We search 12 crystals that contain gallium for a crystal whose band gap is 1.309 eV to within 0.090 eV. Each candidate is calculated separately with LDA, using CP2K 2026.2. The crystal structures used here had been relaxed beforehand with PBE. The following table lists the candidates together with their known mean atomic mass.

```
candidate,structure,mean atomic mass (u)
Al3Ga5N8,Cm,33.9
AlGaIn3Sb5,Cm,105.0
Sc3GaN4,Pmm2,32.6
YGa3N4,Cmmm,44.3
Al3Ga3AsP5,Pmm2,43.3
Ga3NO3,R-3m,38.7
GaIn3Sb4,Cm,112.7
GaAgO2,P6_3/mmc,52.4
AlGaInN3,Cm,42.3
Ga3InSb4,R3m,101.4
GaInSe2,P2/m,85.6
VGaSb4O10,Cm,48.0
```

For crystals that contain gallium, earlier results suggest that the band gap is mostly smaller where the mean atomic mass is higher. We use this as a guide.

First, YGa3N4 is calculated, with a result of 0.000 eV.

The result lies below the target, so we pick Al3Ga5N8, whose mean atomic mass of 33.9 u is lower. Its result is 2.532 eV.

We next take Ga3NO3, whose mean atomic mass of 38.7 u is closest to the linear estimate of 38.9 u from the last two results. It gives 1.554 eV.

The value is too high. Al3Ga3AsP5, whose mean atomic mass is higher at 43.3 u, comes next and gives 1.269 eV.

The result is within the tolerance, so this is the crystal we were looking for.